I used HSE06 in the unnamed code to find which of 8 crystals that contain sodium reaches a band gap of 4.769 eV. The tolerance was 0.300 eV, and each run covered one candidate. Before these calculations, the structures were relaxed with PBEsol.

The candidates and their known mean atomic mass:

```
candidate   structure  mean atomic mass (u)
K2Na3I5        I4/mmm                    78
K4Na2MnCl8     I4/mmm                    36
K2Na3F5        I4/mmm                    24
NaAuSe       P6_3/mmc                   100
K2Na3Cl5       I4/mmm                    32
NaMnP          P4/nmm                    36
Na2Cu2WO6        C2/m                    41
K2Na3Br5       I4/mmm                    55
```

For crystals that contain sodium, earlier results link the two properties in opposite directions. Those with a higher mean atomic mass mostly have a smaller band gap. I picked candidates on that basis.

1. The search began with Na2Cu2WO6. That gives 3.603 eV.
2. The result is below the target. I moved to a crystal with a lower mean atomic mass, K2Na3Cl5 with 32 u. It comes out at 6.314 eV.
3. The result is above the target. I moved to a crystal with a higher mean atomic mass, K4Na2MnCl8 with 36 u. It comes out at 4.828 eV.

So this is the crystal that meets 4.769 eV.